## Search over biaxial strain in the (0001) plane for a target mean nearest-neighbour distance of WS2 (P6_3/mmc)

I wanted to find the biaxial strain in the (0001) plane at which WS2 (P6_3/mmc) had a mean nearest-neighbour distance of 2.4139 Å, to within 0.0005 Å, and ran PBE+D3(BJ) calculations in GPAW to find it. The calculations could only be run at -0.5, 0, +0.5 and +1 %.

I started at 0 %, which gave 2.4076 Å. Since stretching a crystal usually moves its atoms apart and the current value was too low, the next run went to +0.5 %. That run gave 2.4108 Å.

Drawing a straight line through the last two results put the target at roughly +0.98 %, so I ran the closest available setting, +1 %. It gave 2.4141 Å. With that run inside the tolerance, the search was complete after three runs.

Below is the full list of runs, in the same order as they were made.

| strain (%) | mean nearest-neighbour distance (Å) |
|---|---|
| 0 | 2.4076 |
| 0.5 | 2.4108 |
| 1 | 2.4141 |